# Screening crystals of space group I-4m2 for a given band gap

We search 13 crystals of space group I-4m2 for a band gap of 0.52 eV, within 0.10 eV. Each candidate is calculated in turn with PBE in Quantum ESPRESSO. Earlier calculations provide the mean nearest-neighbour distance for each candidate, as listed in the table.

\begin{tabular}{lr}
\hline
candidate & mean nearest-neighbour distance (Å) \\
\hline
ZrTiO4 & 1.9965 \\
Al2Ga3N5 & 1.9381 \\
Si3GePb4C8 & 2.0236 \\
LaScAs2O8 & 1.8374 \\
Hg5Se3S2 & 2.6507 \\
GaIn2As2P & 2.5505 \\
GaIn2SbAs2 & 2.6453 \\
TiVO4 & 1.9280 \\
Si2Ge & 2.3975 \\
ZrGeO4 & 1.9521 \\
InSi & 2.7981 \\
Zn4BeS5 & 2.2917 \\
In5As4P & 2.6539 \\
\hline
\end{tabular}

Earlier results for crystals of space group I-4m2 show that those with a larger mean nearest-neighbour distance mostly have a smaller band gap. This guides the choice of candidate. The first candidate is InSi. Its band gap comes out at 0.00 eV. The value falls short of the target. A smaller mean nearest-neighbour distance is called for. In5As4P has 2.6539 Å and gives 0.00 eV. This is too low. So a crystal with a smaller mean nearest-neighbour distance is next: GaIn2As2P, with a mean nearest-neighbour distance of 2.5505 Å. It gives 0.00 eV. The result is too low. We turn to a smaller mean nearest-neighbour distance and choose Si2Ge (2.3975 Å). It yields 0.57 eV. This meets the target of 0.52 eV, so the search ends here.